# Which of the crystals that contain gallium reaches a wanted band gap

Among 11 crystals that contain gallium, I search for a band gap of 1.3 eV within 0.1 eV, using LDA in Quantum ESPRESSO for one candidate after another. The geometries used here had been relaxed with PBE+D3(BJ) in advance.

For all candidates, the mean atomic mass is known in advance:

| candidate | mean atomic mass (u) |
|---|---|
| Ga4TeSe2S (R3m) | 74.56 |
| GaIn2Se2S (Cm) | 81.56 |
| ScGaO3 (P3m1) | 32.54 |
| NaGaTeSe (R3m) | 74.82 |
| GaS (P6_3/mmc) | 50.89 |
| GaS (P-6m2) | 50.89 |
| GaGeTe (R-3m) | 89.98 |
| GaInSeS (Cm) | 73.89 |
| Ga2Te2Se (R-3m) | 94.72 |
| Ga6In2TeSe7 (P3m1) | 83.02 |
| GaAgH4O4 (P2/m) | 24.56 |

Among crystals that contain gallium, those with a higher mean atomic mass have mostly shown a smaller band gap in earlier results. I relied on this when selecting candidates. ScGaO3 comes first, and its band gap is 1.7 eV. That is too high, so I take a crystal with a higher mean atomic mass next: GaS (P6_3/mmc), with 50.89 u. It gives 1.3 eV. This crystal meets the target of 1.3 eV, which ends the search.